We want the density of Pd4SiGe (Pmmn) to come to 10.23 g/cm³, within 0.02 g/cm³, by changing the pressure. Calculations with r2SCAN in VASP 6.6.1 show when it does. Keep in mind that runs can be done at 0, 2, 4 and 6 GPa and nowhere in between.

The search begins at 0 GPa, which gives 10.00 g/cm³. Because pressure raises the density, a value that is too low points to 4 GPa. That run gives 10.23 g/cm³. The result is within the tolerance, so no more runs are needed. The search took two runs.